To identify which of 14 crystals that contain chlorine had a Fermi velocity of 1.99 ×10⁵ m/s within 0.10 ×10⁵ m/s, the candidates were calculated individually with PBEsol in VASP. Previously calculated values of the mean nearest-neighbour distance for the candidates were as follows.

| candidate | mean nearest-neighbour distance (Å) |
|---|---|
| TiHClO (Pmm2) | 1.642 |
| AuCl (rock salt) | 2.719 |
| LaLuPCl (R3m) | 2.738 |
| La2CCl (R-3m) | 2.739 |
| Fe2AsCl (P-6m2) | 2.386 |
| Ni2NCl (P-4m2) | 1.959 |
| Co2NCl (P3m1) | 1.908 |
| MgNiAsCl (P-6m2) | 2.469 |
| Ga2SbCl (R-3m) | 2.838 |
| Ni2NCl (P3m1) | 1.907 |
| Ni2PCl (P3m1) | 2.146 |
| BaTiPCl (R3m) | 2.677 |
| LuYPCl (R3m) | 2.693 |
| AlCuNCl (R3m) | 2.009 |

In earlier results for crystals that contain chlorine, crystals whose mean nearest-neighbour distance was larger mostly also had a higher Fermi velocity. Candidates were chosen with this in mind.

The search began with AuCl, which gave a Fermi velocity of 3.85 ×10⁵ m/s. As the value exceeded the target, the next candidate was Ni2PCl, whose mean nearest-neighbour distance was smaller at 2.146 Å. The result was 1.38 ×10⁵ m/s. A linear estimate based on the last two results gave a mean nearest-neighbour distance of about 2.288 Å. The candidate Fe2AsCl, with 2.386 Å, was closest and resulted in 1.93 ×10⁵ m/s. With this result the search was complete, as the crystal met the target.